### Finding the isotropic strain that gives Ta (bcc) a chosen energy above the undeformed crystal

This search looks for the isotropic strain that gives Ta (bcc) an energy above the undeformed crystal of 66 meV/atom, to within 5 meV/atom. Each run is an r2SCAN calculation in the unnamed code. The possible settings are -3, -2.5, -2, -1.5, -1 and -0.5 %. Values between them were not calculated.

A first calculation at -3 % yields 100 meV/atom. The last result was too high. In general, the energy rises as the crystal is deformed further. This led to -2.5 % as the next setting, with a result of 68 meV/atom. The result lies within the tolerance. No further runs were needed.